Calculations with rVV10 in the unnamed code were used to find the pressure that brings the lattice parameter b of SiHCl2 (P2_1/c) to 5.805 Å within 0.030 Å. The computed settings are restricted to 0, 2, 4 and 6 GPa.

The first run, at 0 GPa, gives 6.428 Å. The value obtained so far is too high, and pressure usually shortens the lattice parameters. The search therefore moved to 4 GPa, where the result is 5.918 Å. The target has not yet been reached in this direction. A run further on, at 6 GPa, gives 5.796 Å. The result agrees with the target of 5.805 Å within the tolerance, so no further runs were made. Exactly 5.805 Å is expected at about 5.85 GPa, as interpolated between the runs.

The complete set of runs, in the order performed, is given in the following table.

```
pressure (GPa)  b (Å)
0               6.428
4               5.918
6               5.796
```